Finding the right thickness of a film with (11-20) faces for a target minimum direct gap of MgTe (wurtzite)

Using PBEsol in VASP, we search for the thickness of a film with (11-20) faces that gives MgTe (wurtzite) a minimum direct gap of 2.51 eV, within a tolerance of 0.01 eV. In this set of calculations, runs are possible at 6.8, 11.4, 16 and 20.5 Å and nowhere in between.

At 16 Å, the first result is 2.55 eV.

That is too high, and one run cannot tell us which way to go, so we try 11.4 Å next. It gives 2.62 eV.

The last step went the wrong way, and a run at 20.5 Å, on the other side, gives 2.51 eV.

That is within the tolerance, so the search ends here after three runs.